Using SIESTA with PBE+D3(BJ), we calculate the transverse speed of sound of 14 crystals that contain magnesium, one at a time, looking for a value of 4.93 km/s within 0.10 km/s. The table below lists the mean nearest-neighbour distance of every candidate, taken from earlier calculations.

| candidate | structure | mean nearest-neighbour distance (Å) |
|---|---|---|
| MgZn3Te2S2 | P3m1 | 2.49 |
| Mg3Ag2Se4 | P-43m | 2.65 |
| Mg3CdO4 | Pm-3m | 2.21 |
| MgTe | zinc blende | 2.80 |
| MgZn3Se4 | Pmm2 | 2.49 |
| MgSnN2 | R3m | 2.07 |
| MgGeN2 | R3m | 1.90 |
| MgSiN2 | R3m | 1.79 |
| MgSe | wurtzite | 2.58 |
| MgO | rock salt | 2.12 |
| MgZn6O7 | Imm2 | 1.99 |
| MgCdO2 | P4/mmm | 2.28 |
| MgSiN2 | P3m1 | 1.79 |
| Mg3Ag2S4 | P-43m | 2.54 |

Earlier results for crystals that contain magnesium show that those with a larger mean nearest-neighbour distance mostly have a lower transverse speed of sound, and we use this to guide the choice.

Our first candidate, Mg3Ag2S4, gives 1.84 km/s.

To bring the value up, we pick a crystal with a smaller mean nearest-neighbour distance: MgGeN2, at 1.90 Å. This gives 3.77 km/s.

The result is below the target, so we move to a crystal with a smaller mean nearest-neighbour distance. We choose MgSiN2 (R3m) (1.79 Å), which gives 4.92 km/s.

This crystal meets the requirement, so no further candidates need to be checked.